Tuning the volume per atom of In2Ni6BiSb (Pmm2) by biaxial strain in the (100) plane

For In2Ni6BiSb (Pmm2), the question is which biaxial strain in the (100) plane gives a volume per atom of 16.100 Å³ within 0.020 Å³. Each run is a PET-OMat-S calculation in UPET 0.3.1. The entries for this crystal cover -1, -0.5, 0, +0.5 and +1 % and no other settings.

First run: 0 %, giving 16.257 Å³.

The current result is too high, and stretching a crystal usually gives it more volume. The search therefore moves to −1 %. This gives 16.088 Å³. The result lies within the tolerance, and the search stops here.